Exercise: search 9 crystals that contain molybdenum for a volume per atom of 16.1 Å³. The tolerance is 0.2 Å³. We calculate one candidate at a time with PBEsol in VASP.

The following table lists the mean atomic mass of each candidate, which is known beforehand.

```
candidate   structure  mean atomic mass (u)
W5MoN6           P3m1                    92
NbW2Mo           P4mm                   139
WMo6             C2/m                   109
Hf2WMoSi4        Pmm2                    94
NaLiZrMoO6         R3                    31
NbMoB4           Pmmm                    39
Ru3MoGe4           R3                    86
TaWMoAs3           R3                   114
WMoGe            P3m1                   117
```

Earlier results give us a guide for crystals that contain molybdenum. The mean atomic mass and the volume per atom mostly rise together in them. So a higher mean atomic mass points to a larger volume per atom. The first candidate is WMoGe. Its volume per atom comes out as 15.4 Å³. This is too low. So we choose a crystal with a higher mean atomic mass: NbW2Mo, with 139 u. It gives 16.0 Å³. The value matches the target within the tolerance. This crystal is the one sought, found after two runs.